Calculations with PBE, run in VASP, are used here to find which of 12 crystals of three elements has a minimum direct gap of 3.766 eV, within a tolerance of 0.100 eV, testing one candidate at a time. Here is the mean nearest-neighbour distance for each candidate, as found in earlier calculations.

```
candidate,structure,mean nearest-neighbour distance (Å)
LiBiTe2,R3m,2.87
SrCaSi,Pnma,3.12
Ge2PbTe3,P-3m1,3.06
Al2InN3,Cmc2_1,1.95
SrMgH4,Cmc2_1,2.01
Si3GeO8,P-4m2,1.62
Zr3SnO8,I-42m,2.05
Sc4AlN5,C2/m,2.19
Na4B2O5,C2/c,1.74
NaCuO,P4/mmm,2.03
Al4As3P,P-43m,2.43
In7AsP6,Imm2,2.59
```

Previous results for crystals of three elements point to a pattern. Those with a larger mean nearest-neighbour distance tend to have a smaller minimum direct gap, and this pattern steers the search.

Starting with SrMgH4, we find a minimum direct gap of 3.273 eV. The result is below the target. Turning to a crystal with a smaller mean nearest-neighbour distance, we pick Na4B2O5 (1.74 Å) and get 3.705 eV. With this, the target of 3.766 eV is met within the tolerance, and the search among the crystals is over.